## Screening crystals that contain magnesium by density

Among 11 crystals that contain magnesium, I looked for one with a density of 10.88 g/cm³ to within 0.30 g/cm³, running PBE in VASP 6.6.1 on one candidate after the other. Every candidate has a known mean atomic mass, shown in the following table.

| candidate | mean atomic mass (u) |
|---|---|
| Mg6Cd2CN (P4/mmm) | 39.67 |
| Mg2Hg4SeS5 (P3m1) | 90.85 |
| Mg2Hg3Pt3 (Pm) | 154.45 |
| MgPt (P2_13) | 109.69 |
| MgSnO3 (Pnma) | 38.20 |
| MgCdPb2O6 (R3) | 64.71 |
| Mg6Se5S (Cm) | 47.73 |
| Mg4ZnO5 (I4/mmm) | 24.26 |
| Mg3ZnHg2Te6 (P3m1) | 108.76 |
| MgZn2Ni (P4/mmm) | 53.44 |
| MgZn2O3 (Cm) | 33.84 |

In earlier results for crystals that contain magnesium, the mean atomic mass and the density mostly rise together. A higher mean atomic mass therefore points to a higher density, and that guides the choice.

1. For MgCdPb2O6, the first candidate, the result is 7.90 g/cm³.
2. That is too low, so the next pick has a higher mean atomic mass: Mg3ZnHg2Te6, with 108.76 u. It gives 5.24 g/cm³.
3. The result for Mg3ZnHg2Te6 moved away from the target, against the rule of thumb, so the mean atomic mass is not all that matters here. The search goes on. Since the value falls short, a candidate with a higher mean atomic mass comes next. That is Mg2Hg3Pt3 (154.45 u), which gives 13.24 g/cm³.
4. To bring the value down, the next candidate has a lower mean atomic mass: MgPt (109.69 u). The result is 11.06 g/cm³.

With this result inside the tolerance, the search is complete after four runs.